Screening of films with (10-10) faces for electron affinity

This memo describes a search among 10 films with (10-10) faces for one with an electron affinity of 4.049 eV, within 0.090 eV. Candidates are calculated one by one with PBEsol in VASP 6.6.1. The table below lists the band gap of each candidate, as known from earlier calculations.

```
candidate             crystal structure                     film  band gap (eV)
AlGaCu2O4(10-10)                  P-3m1                   12.6 Å          0.970
MgSe(10-10)                    wurtzite                    7.3 Å          2.724
HgTe(10-10)                      P3_221                   13.0 Å          0.851
MgO(10-10)                     wurtzite                   17.2 Å          2.890
Cd3Hg3TeSe2S3(10-10)               P31m                   12.8 Å          0.745
AlInCu2O4(10-10)                  P-3m1                    8.0 Å          0.481
WTeO6(10-10)                        R-3                    5.9 Å          1.928
In6SbAs3P2(10-10)                  P31m                    6.4 Å          0.923
CdTe(10-10)                    wurtzite                    7.9 Å          1.396
Ba3BrCl5(10-10)                       –  14 Å, Br at the surface          4.366
```

Within films with (10-10) faces, earlier results show a smaller electron affinity for most of those with a larger band gap. This serves as a guide in choosing among the candidates. The first candidate is AlInCu2O4(10-10), whose electron affinity comes out as 4.462 eV. With the result too high, a candidate with a larger band gap is selected, namely In6SbAs3P2(10-10) at 0.923 eV. It yields 4.283 eV. The linear estimate based on the last two results corresponds to a band gap of approximately 1.501 eV. The next candidate is therefore CdTe(10-10), with 1.396 eV, which gives 3.909 eV. From a straight line through the previous two results, the target should lie at a band gap of about 1.219 eV. The nearest remaining crystal, AlGaCu2O4(10-10) at 0.970 eV, gives 4.065 eV. This crystal meets the target of 4.049 eV within the tolerance and is the one sought.